This search varies the biaxial strain in the (001) plane for WO3 (ReO3 type). The target is a strain normal to the plane of 0.11 %, give or take 0.01 %. The calculations use PET-OMat-S in UPET. Runs are possible only at -1, -0.5, +0.5 and +1 %.

The search begins with a run at +1 %, which gives −0.12 %. So far the result is too low. Since a crystal that is stretched in a plane usually gets thinner across it, the next run uses −0.5 %. The result is 0.06 %. The last two runs, joined by a straight line, hit the target near −0.92 %. The closest available setting is −1 %, which gives 0.12 %. The result lies within the tolerance. No further runs are needed.

The table gives each run in the sequence in which it was done.

| strain (%) | normal strain (%) |
|---|---|
| 1 | −0.12 |
| −0.5 | 0.06 |
| −1 | 0.12 |